Matching a required band gap among crystals that contain gallium

Which of 10 crystals that contain gallium reaches a band gap of 5.334 eV, within 0.200 eV? Candidates are calculated one after another with B3LYP in VASP 6.6.1. Geometries come from an earlier relaxation with r2SCAN.

Mean atomic mass is already known for each candidate:

| candidate | mean atomic mass (u) |
|---|---|
| Ga6SbAsP4 (C222) | 61.58 |
| Ga5SbAsP3 (R3m) | 63.82 |
| GaPbBO4 (Pnma) | 50.25 |
| AlGa2In2AsP4 (Cm) | 59.49 |
| ScGaN2 (Cm) | 35.67 |
| Y3GaN4 (R-3m) | 49.06 |
| Sc2AlGaO6 (P-6m2) | 28.26 |
| YAl2Ga3N6 (P-4m2) | 36.34 |
| LuAl2GaO6 (R3) | 39.47 |
| Ga7InSb8 (F-43m) | 98.56 |

Among crystals that contain gallium, a higher mean atomic mass has mostly gone with a smaller band gap in earlier results. The search uses this to choose candidates. Starting with Ga6SbAsP4, the calculated band gap is 1.873 eV. The value is too low. Sc2AlGaO6, whose mean atomic mass is lower at 28.26 u, gives 5.352 eV. The target is met within the tolerance, and this crystal ends the search.